The strain along [0001] under uniaxial stress at which the volume per atom of TaMo3As4 (P-6m2) reaches 17.019 Å³, within 0.006 Å³, is sought by calculations with optB88-vdW in CP2K 2026.2. No settings other than -1, 0, +1 and +2 % can be used for runs.

A first run is made at 0 % and gives 17.061 Å³. Because stretching a crystal usually gives it more volume, and the value so far is too high, the search was moved to -1 %. A value of 17.018 Å³ was found.

This lies within the tolerance of the target, and the search is stopped here. For exactly 17.019 Å³, interpolation between the runs indicates a setting of about -0.98 %.